For CaTiSe3 (cubic perovskite), the pressure is sought at which the volume per atom comes to 23.3 Å³ (within 0.1 Å³). The runs use PBEsol in the unnamed code. Only the settings -2, -1, 0, 0.3, 0.7, 1.5, 3, 5, 7.5 and 10 GPa are available for runs.

First run: 0 GPa, giving 23.8 Å³.
The result so far is too high. As pressure lowers the volume per atom, the search moves to 1.5 GPa, which yields 23.3 Å³.
The result is close enough to 23.3 Å³, and the search is complete after two runs.